Runs with PBE in GPAW were used to locate the share of Sr replaced by Ba at which the band gap of SrZrO3 (Pnma) equals 3.494 eV to within 0.020 eV. The set of possible settings is fixed: 0, 25, 50, 75 and 100 %.

The first run, at 100 %, gives 3.138 eV.

The first result, taken at the outermost setting, was under the target. The search can only move one way from there, so 75 % followed, giving 3.304 eV.

A straight line through the last two runs reaches the target at about 46 %. The nearest available setting is 50 %, which gives 3.508 eV.

That meets the target within the tolerance, and the search ends there.